### Which biaxial strain in the (100) plane gives TiO2 (Pbca) the density we want

At what biaxial strain in the (100) plane does the density of TiO2 (Pbca) come to 3.95 g/cm³, to within 0.01 g/cm³? I looked for it with SevenNet-0, run in SevenNet 0.13.0. The settings available to me are -1.5, 0, +1.5 and +3 %, and nothing in between.

The first run, at 0 %, gives 4.00 g/cm³. Right now the value is too high. Since stretching a crystal usually lowers its density, I moved to +3 %. The value there is 3.89 g/cm³.

A straight line through the last two runs reaches the target at about +1.4 %. The nearest available setting is +1.5 %, which gives 3.94 g/cm³. This is close enough to 3.95 g/cm³. The search ends after three runs.